Which of 13 crystals that contain titanium has a density of states near the Fermi level of 0.373 states/eV per atom, within 0.030 states/eV per atom? To find out, the density of states near the Fermi level is calculated with r2SCAN in VASP for one candidate at a time.

Earlier calculations provide the volume per atom of every candidate. These values are collected in the following table.

```
candidate    structure  volume per atom (Å³)
Ti2NiPd3Ge3       Amm2                  15.1
TiZnH6            R-3m                   6.4
Ti2AlPt           P3m1                  16.1
ZrTi2WC4          R-3m                  10.9
TiTaZnPt          P4mm                  15.9
Ti4Al3Si          Cmmm                  15.5
TiAl6Co          P-6m2                  15.6
Ti2CdC        P6_3/mmc                  15.0
LiTiO2             R3m                   9.3
Ti2N              R-3m                  12.5
Hf2TiC3          P-3m1                  11.7
TiTa2Ru3        P4/mmm                  15.3
Ti3Sb            Pm-3n                  17.6
```

The search is guided by a trend seen in earlier results for crystals that contain titanium, namely that those with a larger volume per atom mostly also have a higher density of states near the Fermi level.

We begin with TiZnH6, whose density of states near the Fermi level comes out at 0.288 states/eV per atom. Too low. Following the rule of thumb, we move to a larger volume per atom and calculate LiTiO2 (9.3 Å³), which gives 0.392 states/eV per atom. With this value inside the tolerance, the search is complete after two runs, and this crystal is the one sought.